At which strain along [11-20] under uniaxial stress does LiO (P6_3/mmc) have a volume per atom of 8.25 Å³? A deviation of up to 0.01 Å³ is accepted. The search uses PBE calculations run in VASP. Only the settings -0.8, 0, +0.8 and +1.6 % are available for runs.

The first setting is 0 %. It yields 8.29 Å³. The current value is too high. It is known that stretching a crystal usually gives it more volume. The next setting is chosen on that basis. The run uses -0.8 %. It gives 8.25 Å³. This value is within the tolerance around the target of 8.25 Å³. The search is complete after two runs.